We look for a density of 7.81 g/cm³, within 0.30 g/cm³, among 13 crystals that contain nitrogen. Each candidate is calculated in turn with AM05 in SIESTA 5.4.2. The mean atomic mass of each candidate is already known and is listed below.

| candidate | structure | mean atomic mass (u) |
|---|---|---|
| Zr2Ti3N5 | R-3m | 39.61 |
| TaNb3N4 | C2 | 64.46 |
| NaNF6 | Fm-3m | 18.87 |
| GaInN2 | P3m1 | 53.14 |
| ScAlGa3InN6 | Cm | 40.00 |
| Rb2S3N2O3 | Pm | 34.31 |
| YSc3GaInN6 | Cm | 41.03 |
| TiNb3N4 | R-3m | 47.83 |
| SrFeNO2 | P4/mmm | 37.89 |
| Nb2CN | R-3m | 52.96 |
| HfTi2TaN4 | P2/m | 63.90 |
| TaMoN2 | P-6m2 | 76.23 |
| In2PN | P-4m2 | 68.66 |

To choose among the candidates, we use what earlier results show for crystals that contain nitrogen: a higher mean atomic mass mostly comes with a higher density.

First calculated: Zr2Ti3N5, giving 6.36 g/cm³.

Since the value lies below the target, we take Nb2CN, whose mean atomic mass is higher at 52.96 u. Its result is 8.10 g/cm³.

Since this lies within the tolerance, the search ends with this crystal.